## Selecting from crystals of space group Cm by band gap

Out of 15 crystals of space group Cm, one with a band gap of 1.222 eV is sought, within 0.060 eV. Each candidate is calculated in turn with optB86b-vdW in VASP. The structures were relaxed with a different method, PBEsol, before these calculations. The mean atomic mass is already known for every candidate:

```
candidate    mean atomic mass (u)
Ga2In4As3P3                    76
TaNbAs2P2                      81
GaInSb2                       107
AlGa3In2P6                     54
AlGaO3                         29
Mg3Cd4Te6Se                    98
TaNb3O10                       44
Ta5NbN6                        90
Ta5WN6                         98
Ge2SnTe2Se                    100
MgZnPb3Te5                    135
HfTi                          113
HfNb                          136
ZnSnTe2                       110
Ge2TeS                         76
```

For crystals of space group Cm, earlier results show that the band gap is mostly smaller where the mean atomic mass is higher. This helps in choosing which candidate to try.

MgZnPb3Te5 is calculated first. The result is 0.413 eV. Since the value is too low, GaInSb2 is chosen next for its lower mean atomic mass, 107 u. It gives 0.000 eV. Contrary to the rule of thumb, GaInSb2 takes the value away from the target. So the mean atomic mass does not settle everything. The search proceeds. Since the value is too low, Ge2TeS is chosen next for its lower mean atomic mass, 76 u. It gives 0.473 eV. The value lies below the target, so the next candidate needs a lower mean atomic mass. AlGa3In2P6, with 54 u, gives 1.232 eV. The result meets the target value 1.222 eV. This crystal is the one sought, found after four runs.